### Choice of biaxial strain in the (001) plane for a target band gap in AlCuTe2 (I-42d)

For AlCuTe2 (I-42d), the band gap is to be brought to 2.250 eV, within 0.004 eV, by choice of biaxial strain in the (001) plane. Each run is a calculation with TASK in GPAW. The structures used here are those relaxed with HSE06. Admissible settings: -2.4, -1.6, -0.8 and 0 %. No intermediate values can be computed.

At -1.6 %, the first run yields 2.312 eV. The value is too high, and the direction is not yet known. A second run at -2.4 % gives 2.252 eV. This meets the target 2.250 eV within the tolerance. The search ends, having taken two runs.